The aim is to identify the pressure for which Nb2C (CdI2 type) exhibits a volume per atom of 13.614 Å³ within 0.060 Å³. The calculations employ PBE as implemented in VASP. In the present work, only the settings 0, 3, 6 and 12 GPa were accessible to calculation.

An initial calculation at 0 GPa yields 14.149 Å³.

The value obtained so far is too high. Since pressure lowers the volume per atom, the next run used 6 GPa, which gave 13.791 Å³.

The direction was right but the step too small. A run at 12 GPa, further along, gives 13.474 Å³.

Results for the neighbouring settings 6 GPa and 12 GPa lie on either side of the target of 13.614 Å³, and neither is within the tolerance. The best available setting is thus 12 GPa, which gives 13.474 Å³. Interpolating linearly between the two results yields an estimate of about 9.4 GPa.